Setting the minimum optical phonon frequency of BaLiF3 (cubic perovskite) by pressure

The minimum optical phonon frequency of BaLiF3 (cubic perovskite) depends on the pressure. Target: 152 cm⁻¹, tolerance 2 cm⁻¹. Each run is a PBEsol calculation in VASP. We can run at 0, 2, 4, 6 and 8 GPa and at no other setting.

Run 1 at 6 GPa gives 163 cm⁻¹.

Too high. The direction is not yet known. A probe at 4 GPa gives 153 cm⁻¹.

That meets the target of 152 cm⁻¹ within the tolerance. No further runs are needed.